**Finding the biaxial strain in the (001) plane that gives MgTaNbO6 (P-42_1m) a target density**

A density of 6.306 g/cm³, within 0.020 g/cm³, is targeted for MgTaNbO6 (P-42_1m) by varying the biaxial strain in the (001) plane. All runs were made in UPET 0.3.1 with PET-OMat-S. Runs can only be performed at the following settings: -3.6, -2.4, -1.2 and 0 %.

The initial run was done at 0 % and yields 6.148 g/cm³. The value so far is too low. Since stretching a crystal usually lowers its density, the next run uses −1.2 %, which gives 6.249 g/cm³.

From a straight line through the two most recent results, the target should be met near −1.9 %. The run was made at −2.4 %, the nearest possible setting, giving 6.349 g/cm³. The search ends without a match. The settings −2.4 % and −1.2 % are neighbours and bracket the target of 6.306 g/cm³, yet both results lie outside the tolerance. −2.4 % comes closest, giving 6.349 g/cm³, and linear interpolation places the target at about −1.9 %.

Each of the runs discussed above is collected in the table that follows, ordered as they were run.

```
strain (%),density (g/cm³)
0,6.148
-1.2,6.249
-2.4,6.349
```